Which of 12 crystals that contain indium has a volume per atom of 14.286 Å³, to within 0.700 Å³? The volume per atom is calculated with PBE in CP2K 2026.2, one candidate at a time.

Each candidate's mean atomic mass is available in advance, and the values are set out below.

```
candidate	structure	mean atomic mass (u)
V2InTlO6	R3	51.71
GaInN2	Pna2_1	53.14
Hf2InS3	P-3m1	94.66
AlIn3P4	R3m	61.92
ScInO3	Cm	41.55
InFe3	Cu3Au type	70.59
AlIn3O6	R3	46.74
Y3Ga2InN6	Cm	50.42
Cs2LiInI6	P4/mmm	114.90
In4SbAs3	P3m1	100.73
In4SbAsP2	Pmm2	89.74
InSbS2O2	Cmmm	55.45
```

In earlier results for crystals that contain indium, those with a higher mean atomic mass have mostly had a larger volume per atom, so we choose candidates with this in mind.

The search opens with InSbS2O2, which gives 18.539 Å³.

The result is above the target. The next candidate should have a lower mean atomic mass, and AlIn3O6, at 46.74 u, gives 12.073 Å³.

A straight line through the last two results puts the target at a mean atomic mass of about 49.72 u. Of the candidates left, Y3Ga2InN6 (50.42 u) comes nearest, and it gives 13.172 Å³.

The target has not been reached, and so the next choice is GaInN2, with a higher mean atomic mass (53.14 u). This gives 13.935 Å³.

This crystal is therefore the one we wanted, found after four runs.